**Screening crystals that contain tantalum by density of states near the Fermi level**

This search uses LDA in ABINIT to calculate the density of states near the Fermi level of 14 crystals that contain tantalum, one at a time, until one comes to 0.441 states/eV per atom within 0.020 states/eV per atom. Before these calculations, the crystal structures were relaxed with PBE. Here is the mean atomic mass of every candidate, which is known beforehand.

| candidate | mean atomic mass (u) |
|---|---|
| TaAl (R-3m) | 104 |
| Ta2NbCN2 (P3m1) | 82 |
| TaSi2 (I4/mmm) | 79 |
| TaAl (Cmmm) | 104 |
| TaNbN2 (P-6m2) | 75 |
| TaWMo2 (Heusler) | 139 |
| TaC (P3m1) | 96 |
| TaRu (CsCl type) | 141 |
| TaMoN2 (P3m1) | 76 |
| HfTaSi2Ge2 (C2) | 93 |
| TaNb2VC4 (R3m) | 58 |
| TaC (P6_3/mmc) | 96 |
| TaW (Cmmm) | 182 |
| TaCuS2 (P6_3mc) | 77 |

Earlier results for crystals that contain tantalum show that those with a higher mean atomic mass mostly have a higher density of states near the Fermi level, which helps guide the choice.

First up is TaCuS2, which gives 0.047 states/eV per atom. Since the value falls short, we turn to TaAl (Cmmm), with a higher mean atomic mass of 104 u. The result is 0.358 states/eV per atom. That is too low, so a crystal with a higher mean atomic mass is next: TaWMo2, whose mean atomic mass is 139 u. It gives 0.450 states/eV per atom. This is the crystal we were looking for, found after three runs.